Question: at which pressure does the lattice parameter c of Y (hcp) reach 5.60 Å, within 0.01 Å? Calculations with PBE in Quantum ESPRESSO answer it. We can run at 0, 2, 4 and 8 GPa only.

The search starts at 0 GPa, which gives 5.68 Å. The current result is too high. This points to 2 GPa, because pressure usually shortens the lattice parameters, and the run at 2 GPa gives 5.60 Å. With this result inside the tolerance, the search is complete.